Search over pressure for a chosen elastic constant C13 of CaCN2 (R-3m)

Using PBEsol in Quantum ESPRESSO, I searched for the pressure at which CaCN2 (R-3m) has an elastic constant C13 of 75.00 GPa, to within 2.00 GPa. The available runs cover 0, 2, 4, 6 and 8 GPa and nothing in between.

I start at 0 GPa and get 56.70 GPa. My first run used a setting at one end of the available range, and the value came out too low. That left only the settings on one side. I ran 4 GPa next, and it gave 76.03 GPa. So the answer is 4 GPa, where the value is 76.03 GPa, close enough to 75.00 GPa. I needed two runs. An interpolation between the runs puts exactly 75.00 GPa at about 3.79 GPa.